We look for the biaxial strain in the (001) plane at which Sr2TiSnO6 (Fm-3m) has a strain normal to the plane of -0.549 %, within 0.100 %, and run PBEsol calculations in VASP to find it. A run is possible at -2, -1, +1 and +2 %, and at no setting in between or beyond.

Starting at -2 %, the calculation gives 1.282 %. So far the result is too high. Because a crystal that is stretched in a plane usually gets thinner across it, the next run uses +1 % and obtains -0.582 %.

This value falls within the tolerance of the target, so the search ends here after two runs. Between the runs, interpolation reaches exactly -0.549 % at roughly +0.95 %.